**Searching crystals that contain selenium for a chosen minimum direct gap**

Among 9 crystals that contain selenium, we look for one with a minimum direct gap of 1.533 eV, within 0.020 eV. We calculate candidates one by one with PBEsol+D3(BJ) in SIESTA. All structures here are relaxed beforehand with PBE. The mean atomic mass is known for all candidates. The table collects it.

```
candidate,mean atomic mass (u)
Cd5Te2Se3 (Imm2),105
MgZn3Se2S2 (P3m1),55
Zn3Se2S (P3m1),64
KInSe2 (I-42d),78
Zn5CdSeS5 (P3m1),57
Mg2SeS (R3m),40
Mg7Te6Se (R-3m),72
Zn5TeSeS3 (Imm2),63
AlAgSeS (Cc),61
```

The choice follows a trend seen in earlier results for crystals that contain selenium. Those with a higher mean atomic mass mostly have a smaller minimum direct gap. We start with Zn5CdSeS5, whose minimum direct gap comes out at 1.286 eV. Too low. A lower mean atomic mass should help, so we try MgZn3Se2S2 (55 u) and get 1.536 eV. So this is the crystal we want. The search takes two runs in total.